The question is at which strain along [100] under uniaxial stress the volume per atom of MnFe2Ni5Pt4 (Pmm2) reaches 13.01 Å³, within 0.02 Å³. I approached it with PET-OMat-S calculations in UPET 0.3.1. The available settings are limited to -3, -1.5, 0, +1.5 and +3 %, so the answer has to be taken from among these.

At 0 %, the calculation gives 12.76 Å³.

At this point the result is too low. It is known that stretching a crystal usually gives it more volume, so the search moves to +1.5 %. This gives 12.89 Å³.

Drawing a straight line through the two most recent points puts the target near +2.9 %, so the next run is at +3 %, the closest setting available, and it yields 13.01 Å³.

The result is within the tolerance, which ends the search after three runs.